## Which of the crystals of two elements has the wanted Sommerfeld coefficient

One of 14 crystals of two elements is to be found whose Sommerfeld coefficient is 38.30 mJ/(K²·mol of atoms), to within 1.00 mJ/(K²·mol of atoms). PBEsol+DMFT calculations in w2dynamics treat one candidate at a time. Structures had been relaxed with r2SCAN before these calculations. DMFT describes the paramagnet at 600 K. From earlier calculations, the candidates have the following quasiparticle mass enhancements:

| candidate | mass enhancement |
|---|---|
| PdRh2 (Immm) | 1.28 |
| CoNi3 (Cu3Au type) | 3.21 |
| Ta3Mo (Cmcm) | 1.02 |
| Ti5S4 (I4/m) | 1.24 |
| RuS2 (rutile) | 1.08 |
| FeSn (P6/mmm) | 3.89 |
| CoSi (P2_13) | 1.28 |
| Al5Ni (C2/m) | 1.08 |
| Ni4W (I4/m) | 1.38 |
| PdPt (P4/mmm) | 1.07 |
| VS (Pnma) | 1.54 |
| PdPb (NiAs type) | 1.02 |
| RhRu (WC type) | 1.21 |
| Nb2V (I4/mmm) | 1.26 |

The choice uses a trend from earlier results for crystals of two elements: where the quasiparticle mass enhancement is larger, the Sommerfeld coefficient is mostly larger. Starting with PdPt, the calculation gives 4.11 mJ/(K²·mol of atoms). The value falls short of the target, so the choice moves to a larger quasiparticle mass enhancement. FeSn (3.89) gives 38.48 mJ/(K²·mol of atoms). This matches the target of 38.30 mJ/(K²·mol of atoms), so this crystal is the one sought. The search ends after two runs.